**Tuning the volume per atom of Ge4Sn4Te9S3 (P1) by strain along [100] under uniaxial stress**

For Ge4Sn4Te9S3 (P1), the question was at which strain along [100] under uniaxial stress its volume per atom would equal 32.201 Å³, to within 0.020 Å³. Runs with rVV10 in the unnamed code were made to answer it. The calculations were restricted to the settings -4.5, -3, -1.5 and 0 %, and no other values were accessible.

The first value obtained, at 0 %, was 32.395 Å³.

At this stage the result was too high. It is known that stretching a crystal usually gives it more volume, so the search moved to −3 %. There the value was 32.056 Å³.

Drawing a straight line through the last two results placed the target near −1.7 %. The closest setting available was −1.5 %, and it gave 32.199 Å³.

The result lay within the tolerance of the target, so the search for 32.201 Å³ was complete after three runs.

For reference, the runs were gathered in the following table in chronological order.

| strain (%) | volume per atom (Å³) |
|---|---|
| 0 | 32.395 |
| −3 | 32.056 |
| −1.5 | 32.199 |